# Finding the share of K replaced by Cs that gives KS (P-62m) a chosen effective electron mass

This search concerns KS (P-62m). We want its effective electron mass to come to 0.524 mₑ, within 0.004 mₑ, by choosing the share of K replaced by Cs. Each setting is calculated with r2SCAN in VASP 6.6.1. Only a fixed set of settings is available. These are 0, 16.7, 50, 83.3 and 100 %.

At 50 %, the first run gives 0.553 mₑ. This value is too high. One run does not show which way to go. So we make a second run at 100 %. It gives 0.596 mₑ.

A straight line through the last two runs reaches the target at about 16 %. The nearest available setting is 16.7 %. It gives 0.525 mₑ. This value is close enough to the target. No further runs are needed.